## Picking out one of the crystals that contain lanthanum by its volume per atom

Goal: find a crystal among 11 crystals that contain lanthanum with a volume per atom of 35.618 Å³ ± 0.600 Å³. Each candidate gets its own PBE run in VASP.

For reference, the mean atomic mass of each candidate, known beforehand:

| candidate | structure | mean atomic mass (u) |
|---|---|---|
| LaRu4Sb12 | Im-3 | 118 |
| LaNbSe4 | I4_1/a | 91 |
| La2Zn17 | R-3m | 73 |
| NaLaZrTiO6 | P2/m | 40 |
| LaAl3Hg | I4mm | 84 |
| LaMgAlO4 | I4mm | 36 |
| LaNi2Ge2 | I4/mmm | 80 |
| La4Sb2O3 | P-6m2 | 94 |
| La4Co12Ge | Im-3m | 79 |
| La5Pb3 | P6_3/mcm | 165 |
| La2C3 | I-43d | 63 |

Past results on crystals that contain lanthanum point one way. A higher mean atomic mass usually comes with a larger volume per atom, and that helps decide what to try. Candidate 1 is LaNbSe4, with a volume per atom of 28.925 Å³. The result is below the target, so the next candidate should have a higher mean atomic mass. LaRu4Sb12 has 118 u and comes out at 24.310 Å³. Against the rule of thumb, LaRu4Sb12 moved away from the target. Mean atomic mass is a guide, not the whole story. To raise the value, the next candidate is La5Pb3, with a higher mean atomic mass of 165 u. It gives 35.513 Å³. This crystal fits the target of 35.618 Å³. The search ends here.